The target was a density of 4.332 g/cm³, within 0.080 g/cm³, for In4Sb3N (P-43m), to be reached by choosing the share of In replaced by Al. The calculations were done with MACE-MPA-0 in MACE. Only 0, 25, 50, 75 and 100 % were available as settings for the runs.

At 25 %, the first result was 5.566 g/cm³. The value exceeded the target, and one run alone gave no direction. A run at 75 % followed and gave 4.821 g/cm³.

Still short of the target, the search went further in the same direction, to 100 %. The value there was 4.320 g/cm³. That value was close enough to 4.332 g/cm³, and the search stopped there, having taken three runs.